### A search among zinc-doped crystals for a prescribed substitution energy

Which of 10 zinc-doped crystals has a substitution energy of 6.0 eV, within 0.1 eV? To answer this, the substitution energy is calculated candidate by candidate at the PET-OMat-S level using UPET 0.3.1.

The change in volume per atom of each candidate, known from earlier calculations, is listed below.

```
candidate  crystal structure                                                                defect  change in volume (%)
Al2O3                    R3m                                            Zn-doped, cell of 35 atoms                 2.089
FeCoNi                  I4mm                                            Zn-doped, cell of 27 atoms                 0.475
In2AsP                  P3m1                                            Zn-doped, cell of 36 atoms                -1.432
Co4Si3Ge                  R3                                            Zn-doped, cell of 32 atoms                 1.876
Al2GaInN4              P-42m                                            Zn-doped, cell of 32 atoms                 1.324
TiAlCu2              Heusler                                            Zn-doped, cell of 32 atoms                -0.183
Al5NiCu                  R3m                                            Zn-doped, cell of 28 atoms                -0.112
Pt2MoSi3              Pmc2_1                                            Zn-doped, cell of 24 atoms                 0.205
HfCo4Ge6               I-42m                                            Zn-doped, cell of 33 atoms                -0.415
Al3Cu2                 P-3m1  Zn-doped, +1.6% biaxial strain in the (0001) plane, cell of 45 atoms                -0.113
```

In the case of zinc-doped crystals, earlier work shows that a larger change in volume per atom is largely associated with a higher substitution energy, and the search is steered accordingly.

Zn-doped HfCo4Ge6 is calculated first and gives 0.0 eV. Since the result lies below the target, the next candidate should have a larger change in volume per atom. The choice is Zn-doped Al2O3 (2.089 %), giving 6.0 eV. Agreement with 6.0 eV is achieved within the tolerance, identifying this crystal as the one sought.